The task is to find the pressure at which Y2GaInO6 (R3) has a minimum direct gap of 3.132 eV, to within 0.010 eV. I use PBEsol in Quantum ESPRESSO for the runs. The available settings are 0, 4, 8, 12 and 16 GPa. I cannot run the calculation at any other value.

My first run is at 0 GPa and gives 3.026 eV.
Because the first run, at the end of the range, gave a value that was too low, I could only move in one direction. I chose 8 GPa and obtained 3.195 eV.
A linear estimate from the last two runs puts the target near 5.0 GPa, so I run at 4 GPa, the closest setting available. It gives 3.127 eV.
With that, the target is met and no further runs are needed.